Using GPAW with HSE06@PBE, I determine at which thickness of a film with (0001) faces the band gap of In2O3 (R-3c) is 2.67 eV, to within 0.02 eV. I took the crystal structures from a previous relaxation with PBEsol. The protocol allows runs at 7.3, 9.7, 12.1 and 14.6 Å and at no other settings.

Run 1 is at 12.1 Å. It gives 2.71 eV. This is too high. With only one run, I cannot tell which way to go, so I try 9.7 Å next. It gives 2.84 eV. That was the wrong direction. Next I take 14.6 Å, on the other side, with a result of 2.66 eV. This is close enough to 2.67 eV, so no further run is needed.